**Search over strain along [100] under uniaxial stress for the target density of ZrO2 (P2_1/c)**

At what strain along [100] under uniaxial stress does the density of ZrO2 (P2_1/c) reach 5.867 g/cm³, within 0.009 g/cm³? Calculations with rigid-ion Morse in LAMMPS were used to find out. Bear in mind that we can only look at -2.4, -1.2, 0, +1.2 and +2.4 %, since those are the settings for which runs can be done here.

A first calculation at 0 % yields 5.781 g/cm³. The value so far is too low. Since stretching a crystal usually lowers its density, the next setting to try is -1.2 %, which gives 5.825 g/cm³.

A straight-line estimate through the last two runs lands at about -2.3 %. Since -2.4 % is the nearest available setting, that was run next, giving 5.867 g/cm³. That is close enough to the target of 5.867 g/cm³, and the search ends.

The runs described in this entry are summarised below, in the order in which they were run.

\begin{tabular}{lr}
\hline
strain (\%) & density (g/cm³) \\
\hline
0 & 5.781 \\
-1.2 & 5.825 \\
-2.4 & 5.867 \\
\hline
\end{tabular}